Here we want to know what strain along [001] under uniaxial stress brings the volume per atom of Al2Ga2GeO8 (C2/m) to 10.663 Å³, within a tolerance of 0.010 Å³. Each step is a calculation with MACE-MPA-0+D3(BJ) using MACE. For this question, the allowed settings are -2.4, -1.2, 0, +1.2 and +2.4 %. A run at any other setting is not possible.

The first calculation, at 0 %, gives 10.681 Å³. So far the value is too high. Since stretching a crystal usually gives it more volume, the next setting should lie on the side this points to, so we try -2.4 %. It gives 10.578 Å³. The target lies between the results at -2.4 % and 0 %, so the next run is at -1.2 %, between the two. It gives 10.630 Å³. Neighbouring settings -1.2 % and 0 % bracket the target of 10.663 Å³, yet neither comes within the tolerance, so no setting works here. Of the two, 0 % comes closest, giving 10.681 Å³. Drawing a straight line between the two results, we would reach the target at about -0.4 %.